Picking one of the crystals that contain barium by its mean nearest-neighbour distance

Among 13 crystals that contain barium, one with a mean nearest-neighbour distance of 2.40 Å is wanted. Results within 0.04 Å count as a match. The mean nearest-neighbour distance comes from MACE-MPA-0 calculations in MACE, done for one candidate after another.

The table below shows the known mean atomic mass of each candidate.

| candidate | mean atomic mass (u) |
|---|---|
| BaSrHf2O6 (Pmm2) | 68 |
| BaLi2MgP2O8 (P-3) | 26 |
| BaB6 (Pm-3m) | 29 |
| Ba3Zr2TiO9 (P-3m1) | 52 |
| Ba2Zr3SnO9 (P4/mmm) | 54 |
| Ba2ZrTiO6 (P4mm) | 51 |
| BaSrVSnO6 (P3m1) | 49 |
| Ba2HfTiO6 (P4mm) | 60 |
| BaSr2Ti3O9 (P4/mmm) | 40 |
| Ba3ZnO (Pm-3m) | 99 |
| Ba4Se3S (Pm-3m) | 102 |
| Ba2NbSbO6 (Amm2) | 59 |
| BaCaTi2O6 (Imm2) | 37 |

Among crystals that contain barium, a higher mean atomic mass mostly goes with a larger mean nearest-neighbour distance. This is known from earlier results. It helps us choose the next candidate.

First, BaB6 is calculated. The result is 1.94 Å. This is too low. The next choice is Ba3Zr2TiO9, which has a higher mean atomic mass of 52 u. Its result is 2.23 Å. Following a linear estimate, the target should lie at a mean atomic mass of about 65 u. No remaining crystal is closer to this than BaSrHf2O6, at 68 u. Its result is 2.25 Å. The last result is below the target. So I looked for a higher mean atomic mass. Ba3ZnO has a mean atomic mass of 99 u and gives 2.98 Å. After four runs, no matching crystal was found. The search rule and the earlier results set the expected mean atomic mass between 68 u and 99 u. However, no untried candidate has a mean atomic mass in this interval. The nearest result belongs to BaSrHf2O6, with a value of 2.25 Å.